To find which of 15 crystals of space group I4/mmm that contain oxygen reaches a density of 5.166 g/cm³ within 0.200 g/cm³, we ran PET-MAD-S 1.6 calculations in UPET, one candidate at a time. We used the known mean atomic mass of the candidates, listed here.

```
candidate    mean atomic mass (u)
Ba2HfO4                     73.88
Mg5Cd2O7                    32.74
Ti3Bi4O12                   61.66
BaO2                        56.44
Ba2TiO4                     55.22
K4Br2O                      47.46
Hf3Nb2O10                   58.75
Ba2Zn3As2O2                 72.52
Bi2SO2                      96.40
Ba2ZrO4                     61.41
La2ZnO4                     58.17
Ti2N2O                      27.95
Ba2Tl2CuO6                  76.63
Sr2ZrO4                     47.21
Sr2RuO4                     48.62
```

For crystals of space group I4/mmm that contain oxygen, earlier results indicated that the density is mostly higher where the mean atomic mass is higher. The choice was guided by this.

The first candidate was Ti3Bi4O12, and its density came out as 8.195 g/cm³. Too high. The next candidate, Mg5Cd2O7, had a lower mean atomic mass of 32.74 u and came out at 5.104 g/cm³. This crystal met 5.166 g/cm³, which ended the search after two runs.